The search covers 10 films with (100) faces. The target is a net spin moment per atom of 2.11 μB with a tolerance of 0.03 μB, and each candidate is calculated singly with r2SCAN in the unnamed code. All calculations start from structures that had been relaxed with PBEsol.

Previous calculations have determined the density of states near the Fermi level of all candidates. The table gives these results.

```
candidate            crystal structure                     film  DOS within 0.2 eV of the Fermi level (states/eV per atom)
FeCoB2(100)                      I-4m2                    7.3 Å                                                       0.50
V5S2O8(100)                          –   11 Å, S at the surface                                                       0.36
Co3PdRu3Si3Ge2(100)                  –  14 Å, Pd at the surface                                                       0.36
Mn4BP3(100)                          –   10 Å, B at the surface                                                       0.54
CaFe2As2(100)                   I4/mmm                    7.9 Å                                                       0.55
YMnSi(100)                      P4/nmm                    9.7 Å                                                       0.63
Sr2HfRuO6(100)                    I4/m                   11.2 Å                                                       0.15
YMn2GeC(100)                      Cmcm                    7.4 Å                                                       0.50
AlCoRh2(100)                         –   8 Å, Al at the surface                                                       0.71
Fe2Ni(100)                        C2/m                   12.3 Å                                                       0.68
```

The choice among candidates rests on a trend seen earlier for films with (100) faces. There, a larger net spin moment per atom mostly accompanies a higher density of states near the Fermi level.

1. YMn2GeC(100) is calculated first. The result is 0.91 μB.
2. The value falls short of the target, so the search moves to a higher density of states near the Fermi level. The next candidate, Fe2Ni(100), has 0.68 states/eV per atom. It yields 2.09 μB.

This is the crystal that was looked for. No further candidate needs to be examined.